The task is to find which of 11 films with (11-20) faces has an ionisation energy of 5.48 eV, within 0.10 eV. Single-candidate runs with PBE in GPAW are used. The crystal structures were relaxed beforehand with PBEsol.

The band gap of each candidate, known from earlier calculations, is listed below.

```
candidate         crystal structure    film  band gap (eV)
Cd3TeSe2(11-20)                P3m1   8.8 Å            1.4
CsRbSnF6(11-20)                P3m1  12.4 Å            5.2
Zn2CdHgS4(11-20)               P3m1   5.9 Å            2.1
KMgAs(11-20)                 P6_3mc   6.7 Å            0.7
Ge2Sn3C(11-20)                 P3m1   4.1 Å            0.4
SrAlGeH(11-20)                 P3m1   4.2 Å            0.5
MgZnSe2(11-20)                 P3m1   6.1 Å            2.5
LiTaO3(11-20)                   R3c   5.1 Å            3.9
GaInAs2(11-20)                 P3m1   8.3 Å            1.3
AlInP2(11-20)                  P3m1   6.0 Å            1.2
SnPbTeSe(11-20)                 R3m   6.6 Å            0.4
```

The selection uses a trend seen in earlier results for films with (11-20) faces: a larger band gap mostly comes with a higher ionisation energy.

First, LiTaO3(11-20) is calculated, giving 6.30 eV. Above target, so the next choice is MgZnSe2(11-20), with a smaller band gap of 2.5 eV. It yields 5.94 eV. The straight line through the two latest results reaches the target near a band gap of 0.7 eV. The nearest candidate left is KMgAs(11-20), at 0.7 eV, which gives 3.69 eV. A straight line through the previous two results gives a band gap of about 2.1 eV for the target. Next is Zn2CdHgS4(11-20) (2.1 eV), the nearest remaining, with 6.01 eV. From the last two results, a linear estimate places the target at a band gap of about 1.8 eV. The candidate nearest to this is Cd3TeSe2(11-20), with a band gap of 1.4 eV. It gives 5.52 eV. This is within the tolerance of the target, so this crystal is the one sought.